The aim here is to find the pressure at which the mean nearest-neighbour distance of Au (fcc) reaches 2.8731 Å, to within 0.0020 Å. This was done with calculations using r2SCAN in the unnamed code. Because the available runs cover just 0, 2, 4 and 8 GPa, the question can only be answered to the resolution of these settings.

Starting at 0 GPa gives a value of 2.9159 Å. It is known that pressure usually brings the atoms closer together. As the result up to this point was too high, this pointed towards 4 GPa, which gave 2.8925 Å.

A straight line through the last two runs reaches the target at about 7.3 GPa. The nearest available setting is 8 GPa, which gives 2.8720 Å. This lies close enough to the target of 2.8731 Å, and the search was therefore stopped after three runs.